The aim is to find the pressure at which RbBr (rock salt) has a density of 3.32 g/cm³ to within 0.04 g/cm³. Each run is a PBE calculation in the unnamed plane-wave code. Calculations are available only at -1, 0, 0.3, 0.7, 1.5, 3, 5, 7.5 and 10 GPa.

A first calculation at 0 GPa returns 3.18 g/cm³.

The search moves to 1.5 GPa, because the value is too low and pressure raises the density. The result there is 3.51 g/cm³.

A linear estimate from the last two points gives about 0.64 GPa. The closest setting available, 0.7 GPa, gives 3.35 g/cm³.

That matches the target of 3.32 g/cm³ within the tolerance, and the search stops here.